For IrRu3O8 (Cmmm), the biaxial strain in the (010) plane is varied until the in-plane stress comes within 1.000 GPa of 11.608 GPa, with each setting calculated in VASP at the LAK level. No setting other than -2, -1, +1 and +2 % can be used in a run.

At +1 %, a value of 6.298 GPa is obtained in the first run. The next setting is +2 %, since the value so far is too low and more stretching needs more tensile stress. The run with +2 % returns 11.963 GPa. The search therefore ends, the target of 11.608 GPa having been reached within the tolerance after two runs. If the results are interpolated, a value of exactly 11.608 GPa corresponds to a setting of about +1.94 %.